Adjusting strain along [001] under uniaxial stress to reach a target band gap in Zn2GeSnO6 (C2/m)

Calculations at the PBEsol level in VASP 6.6.1 are used here to find at which strain along [001] under uniaxial stress the band gap of Zn2GeSnO6 (C2/m) equals 1.47 eV, within 0.01 eV. At present, the calculations can be carried out at -2, -1, 0, +1 and +2 % only.

The search begins at 0 %, which gives 1.50 eV.

Since the value is too high and a single run gives no direction, −1 % is tried next, with a result of 1.53 eV.

The linear estimate through the last two points is about +1.0 %. At +1 %, the nearest setting available, the result is 1.47 eV.

This lies within the tolerance, so the search ends here.